The thickness of a hydrogen-capped film with (11-20) faces is sought at which SiGe3 (P3m1) has a minimum direct gap of 1.034 eV, within 0.060 eV, using calculations with PBEsol in GPAW. Runs could be performed at 5.9, 7.9, 9.9 and 11.9 Å and at no other settings.

The search starts at 9.9 Å, which gives 1.333 eV.

This is too high, and a single run does not show which way to go, so a second run is made at 11.9 Å. It gives 1.062 eV.

This falls within the tolerance, which concludes the search.